This entry searches for the pressure at which the volume per atom of MoSeS (Cm) is 17.876 Å³, allowing 0.030 Å³. PBE+D3(BJ) calculations in the unnamed plane-wave code supply the values. For reference, the settings that can be run are 0, 0.5, 1, 1.5 and 2 GPa. Values in between cannot be computed directly.

Starting at 1 GPa, the calculation gives 18.181 Å³. The value so far is too high. Since pressure lowers the volume per atom, the next run moves to 1.5 GPa, which gives 18.030 Å³. From the last two runs, a linear estimate gives 2.01 GPa. The closest setting available is 2 GPa, and it gives 17.891 Å³. With this result inside the tolerance, the search is complete after three runs.